### Search over thickness of a film with (11-20) faces for a target surface energy in CuAg (P3m1)

Calculations with EAM in LAMMPS serve to locate the thickness of a film with (11-20) faces at which CuAg (P3m1) reaches a surface energy of 1.073 J/m², within 0.005 J/m². Only the settings 4.1, 5.5, 6.9 and 8.2 Å were available for the runs.

At 4.1 Å, the first run yields 1.168 J/m². With the first setting already at the limit of the range and its result too high, every remaining candidate lies on one side. Next in line is 5.5 Å, with a result of 1.113 J/m². The direction was right, the distance not. At 6.9 Å, further on, the result is 1.091 J/m². That step was in the right direction yet too small. Going further, to 8.2 Å, gives 1.071 J/m². With this value inside the tolerance, the search stops after four runs.